**Finding a chosen electron affinity among films with (010) faces that contain selenium**

Using GPAW with PBEsol, candidates among 14 films with (010) faces that contain selenium are calculated one by one until one has an electron affinity of 4.096 eV, within 0.020 eV.

Listed here: band gap for every candidate, taken from earlier calculations.

```
candidate,crystal structure,film,band gap (eV)
ZnCd3Se3S(010),Cm,8.3 Å,1.71
Ge2SnTe2Se(010),Cm,10.4 Å,0.39
Sn3Te2Se(010),C2/m,13.1 Å,0.34
NaLiSb2Se4(010),Cm,14.3 Å,0.33
Zn2Cd2TeSe3(010),Cm,6.3 Å,1.80
BiSbSe3(010),Cc,11.2 Å,0.86
ZnCd3Se4(010),Cm,6.3 Å,1.83
BaSeS(010),Cc,4.8 Å,1.67
GaCuTeSe(010),Cc,12.3 Å,0.90
Pb6Te3Se2S(010),C2/m,13.2 Å,0.67
RbBSe3(010),P2_1/c,18.4 Å,1.59
Ge3SnTe2Se2(010),Cm,4.1 Å,0.74
Ge2SnSe3(010),Cm,4.0 Å,1.03
Mg2Cd3Te3Se2(010),Cm,6.7 Å,1.84
```

For films with (010) faces that contain selenium, earlier results link a larger band gap with a smaller electron affinity in most cases. Candidates are picked with this in mind. First candidate: Ge2SnSe3(010), with an electron affinity of 3.884 eV. The result is below target. Next comes Ge3SnTe2Se2(010), whose band gap is smaller at 0.74 eV, and it gives 3.970 eV. The result lies below the target. The next candidate therefore has a smaller band gap: Pb6Te3Se2S(010), at 0.67 eV, which gives 4.044 eV. To bring the value up, Sn3Te2Se(010) is chosen (band gap 0.34 eV, smaller). Result: 4.086 eV. This is the crystal that was looked for, so the search stops here.